Our target is a substitution energy of 2.57 eV, within 0.07 eV, among 10 copper-doped crystals. The substitution energy is calculated one crystal at a time with PBEsol in Quantum ESPRESSO 7.5.

We start from known values. Earlier calculations give the following distances to the site's neighbours:

| candidate | crystal structure | defect | mean distance to neighbours (Å) |
|---|---|---|---|
| NbAl2Ru | I-4m2 | Cu-doped, cell of 32 atoms | 2.759 |
| Zn3CdO4 | Pm | Cu-doped, cell of 32 atoms | 1.967 |
| BaPd2 | cubic Laves | Cu-doped, cell of 24 atoms | 2.721 |
| ZnO | zinc blende | Cu-doped, cell of 32 atoms | 1.980 |
| LaInAu | P-62m | Cu-doped, cell of 27 atoms | 2.917 |
| MgZn2S3 | R3m | Cu-doped, cell of 24 atoms | 2.290 |
| MgZnO2 | P4/mmm | Cu-doped, −1.5% biaxial strain in the (001) plane, cell of 32 atoms | 2.116 |
| CoNiB2 | C2/m | Cu-doped, cell of 24 atoms | 2.176 |
| ZnCdO2 | P3m1 | Cu-doped, −2.4% biaxial strain in the (0001) plane, cell of 36 atoms | 1.977 |
| FeCo | CsCl type | Cu-doped, cell of 32 atoms | 2.445 |

Earlier results give a guide for copper-doped crystals: when the distance to the site's neighbours is larger, the substitution energy is mostly lower. Starting with Cu-doped LaInAu, we get 0.96 eV. That is too low, so next we take a crystal with a smaller distance to the site's neighbours: Cu-doped CoNiB2, whose distance to the site's neighbours is 2.176 Å. It gives 1.21 eV. Below the target, so we choose Cu-doped Zn3CdO4, whose distance to the site's neighbours of 1.967 Å is smaller, and obtain 2.60 eV. That matches 2.57 eV within the tolerance, so this crystal is our answer.